**Target mean nearest-neighbour distance of TiSnPb2O6 (P4mm) reached through the biaxial strain in the (001) plane**

The biaxial strain in the (001) plane at which the mean nearest-neighbour distance of TiSnPb2O6 (P4mm) reaches 2.0507 Å, within 0.0020 Å, is sought by calculations with PBE in VASP. Calculations are available for -4.5, -3, -1.5 and 0 % only.

Starting at -4.5 %, a value of 2.0328 Å is obtained.

It is known that stretching a crystal usually moves its atoms apart. As the current value is too low, -1.5 % is run next and gives 2.0495 Å. This result lies within the tolerance, so no further runs are made.